The task is to find which of 10 crystals that contain nickel has a net spin moment per atom of 0.7 μB, within 0.1 μB. The net spin moment per atom is calculated for one candidate at a time, with rev-vdW-DF2 in VASP. Earlier calculations give the mean nearest-neighbour distance of each candidate. The table lists them.

\begin{tabular}{lrr}
\hline
candidate & structure & mean nearest-neighbour distance (Å) \\
\hline
FeNiTeSe & Pmm2 & 2.39 \\
CoNiBi2O6 & P4mm & 1.98 \\
Ni3CuO4 & I4/mmm & 2.01 \\
Ni2BrCl3 & C2/m & 2.41 \\
FeNiI4 & C2/m & 2.75 \\
CoNiSbI & P3m1 & 2.54 \\
NiI2 & CdI2 type & 2.72 \\
MnNiAs2S6 & C2 & 2.31 \\
CrNiCl6 & R3 & 2.31 \\
Co2NiBrCl5 & Cm & 2.41 \\
\hline
\end{tabular}

Among crystals that contain nickel, a larger mean nearest-neighbour distance mostly goes with a larger net spin moment per atom. Earlier results show this. The choice of candidate follows from it.

1. CrNiCl6 is calculated first. Its net spin moment per atom is 0.2 μB.
2. The result is below the target. So a crystal with a larger mean nearest-neighbour distance comes next: NiI2, at 2.72 Å. It yields 0.7 μB.

It matches the target of 0.7 μB. The search stops after two runs.